Using LAK in VASP, we calculate the band gap of 11 crystals that contain selenium one after the other until one reaches 2.81 eV within 0.10 eV. The geometries rest on LDA, with which we relax each crystal before the calculations reported here. We know the mean atomic mass of all candidates in advance, as the table below shows.

| candidate | mean atomic mass (u) |
|---|---|
| Rb4WSeO6 (P3) | 58 |
| Cs4WSeO6 (P3) | 74 |
| CsHgSbSe3 (Cmc2_1) | 115 |
| BeSe (zinc blende) | 44 |
| Pb4Te3Se (R-3m) | 161 |
| Ge4Te2SeS (C2/m) | 82 |
| NiSe (NiAs type) | 69 |
| Sn4Te3Se (R-3m) | 117 |
| Cs2Rb2WSeO6 (P3) | 66 |
| In2Pd8Se (P4/mmm) | 105 |
| SrAu2Se4 (I4_1/a) | 114 |

The choice of the next candidate follows a trend seen in earlier results for crystals that contain selenium: a higher mean atomic mass mostly comes with a smaller band gap. For SrAu2Se4, our first candidate, the calculation yields 0.75 eV. We are below the target and move to Cs2Rb2WSeO6, whose mean atomic mass of 66 u is lower. This gives 2.77 eV. The result meets the target of 2.81 eV, so this crystal is the one sought.